## Finding the shear strain between [110] and [001] that gives Ti4PdPt3Sn4 (P-43m) a chosen minimum direct gap

This part searches for a value of the shear strain between [110] and [001] that brings the minimum direct gap of Ti4PdPt3Sn4 (P-43m) to 0.888 eV. Results within 0.010 eV count as a match. The method is SCAN, and the program is VASP 6.6.1. The atomic positions and cells were relaxed with r2SCAN beforehand. Runs are possible only at the following settings: 0, +2.25, +4.5 and +6.75 %.

I started at +6.75 %. This gives 0.709 eV. The first result, taken at the outermost setting, was under the target. The search can only move one way from there, so +4.5 % followed, giving 0.786 eV. I drew a straight line through the last two results. It meets the target at about +1.5 %. The nearest setting is +2.25 %, which gives 0.857 eV. The result is closer to the target, but not close enough. I continued in the same direction to 0 %. There the result is 0.922 eV. No setting meets the target of 0.888 eV. It falls between the results for 0 % and +2.25 %, which are neighbours. Both results miss the tolerance. The best choice is +2.25 %, which gives 0.857 eV. Linear interpolation puts the target at about +1.2 %.

The next table summarizes the runs. Each row is one run, in the order it was made.

| strain (%) | minimum direct gap (eV) |
|---|---|
| 6.75 | 0.709 |
| 4.5 | 0.786 |
| 2.25 | 0.857 |
| 0 | 0.922 |